At which biaxial strain in the (001) plane does the density of BaMoO4 (I4_1/a) come to 5.162 g/cm³, within 0.010 g/cm³? PBEsol calculations in Quantum ESPRESSO were used to find out. The calculations could be set up at -3, -1.5, 0, +1.5 and +3 % and at no other settings.

The search started at 0 %, which gave 5.014 g/cm³. The last result was too low. The next setting, -1.5 %, was chosen on the side indicated by the fact that stretching a crystal usually lowers its density. It gave 5.084 g/cm³. By linear estimate from the two latest runs, the target lay near -3.2 %. The next run used -3 % and gave 5.155 g/cm³. This satisfied the target value, 5.162 g/cm³, within the tolerance. The search was stopped after three runs.